### Tuning the transverse strain of ZrTiPb2O6 (P4mm) by strain along [110] under uniaxial stress

The aim was to find the strain along [110] under uniaxial stress that brings the transverse strain of ZrTiPb2O6 (P4mm) to 0.32 %, within 0.06 %. I calculated it with PBE in VASP 6.6.1. Only the settings -1, -0.5, +0.5 and +1 % are open to calculation here.

The first run, at -1 %, gives 0.70 %.

The current value is too high. From physics, a crystal that is stretched in one direction usually shrinks across it. The next setting is therefore -0.5 %, and there the value is 0.34 %.

This is within the tolerance, so I ended the search here.